To find out at which shear strain between [0001] and [1-100] the band gap of Te (P3_121) equals 0.505 eV within 0.008 eV, a series of r2SCAN runs was made in the unnamed plane-wave code. Keep in mind that results exist only at 0, +1.5, +3 and +4.5 %.

The search begins at +4.5 %, with a result of 0.387 eV. At the end of the range, the first run gave a value that is too low. That leaves settings on one side only. Next is +3 %, which gives 0.453 eV.

A straight line through the last two runs reaches the target at about +1.8 %. The nearest available setting is +1.5 %, which gives 0.508 eV. That counts as a match for the target, and the search ends here after three runs.